Here is how I searched the 14 crystals of the CsCl type for one with a bulk modulus of 173.9 GPa, to within 7.0 GPa. Each bulk modulus was calculated separately with MACE-MPA-0 in MACE. Earlier calculations give the mean nearest-neighbour distance for every candidate, and I have collected these in the following table.

```
candidate  mean nearest-neighbour distance (Å)
ScAl                                     2.940
GaRu                                     2.631
GdMn                                     3.063
RuSi                                     2.540
LuAg                                     3.090
GdMg                                     3.310
TiMo                                     2.742
CoGe                                     2.493
MnPd                                     2.703
FeCo                                     2.474
GaNi                                     2.527
AlPd                                     2.652
ZnCu                                     2.566
MnW                                      2.585
```

Since earlier results for crystals of the CsCl type show that a larger mean nearest-neighbour distance mostly comes with a lower bulk modulus, I let this guide the choice.

To begin with I took MnPd, which gave 147.4 GPa. Since the result was below the target, I moved to MnW, with a smaller mean nearest-neighbour distance of 2.585 Å, and got 232.5 GPa. The last two results, joined by a straight line, point to a mean nearest-neighbour distance of about 2.666 Å. Among the remaining crystals AlPd is closest, with 2.652 Å, and it gave 149.9 GPa. A linear estimate from the last two results gives a mean nearest-neighbour distance of roughly 2.633 Å, so I took GaRu, the nearest of those left at 2.631 Å, and got 189.2 GPa. No match turned up. Based on the rule behind the search and on what we have so far, the mean nearest-neighbour distance of the crystal we are after ought to lie between 2.631 Å and 2.652 Å. The untried candidates all fall outside that range, so the search stops here, with GaRu at 189.2 GPa as the closest result.